## Screening crystals of space group Pm by maximum atomic spin moment

Here the search runs over crystals, not settings: 8 crystals of space group Pm, each calculated in turn with WC in FLEUR, until one has a maximum atomic spin moment of 2.6 μB within 0.1 μB. The structures used here come from an earlier relaxation with PBEsol, a different method.

Earlier calculations give the density of states near the Fermi level of each candidate:

```
candidate   DOS within 0.2 eV of the Fermi level (states/eV per atom)
Fe3Co5                                                            0.8
Fe3Pt5                                                            0.9
V2CoPtSi4                                                         0.5
Cr2BiSb3                                                          0.6
Fe2CoNiB4                                                         0.5
CoPd4PtSi3                                                        0.5
NiPt2RuSi4                                                        0.4
Fe2CoPtB4                                                         0.5
```

We can use a trend from earlier results: in crystals of space group Pm, a higher density of states near the Fermi level usually comes with a larger maximum atomic spin moment. First comes Fe3Pt5: 3.0 μB. Since the value is too high, the next candidate has a lower density of states near the Fermi level: Fe3Co5 with 0.8 states/eV per atom, giving 2.6 μB. That is close enough to the target of 2.6 μB, so this crystal is the answer.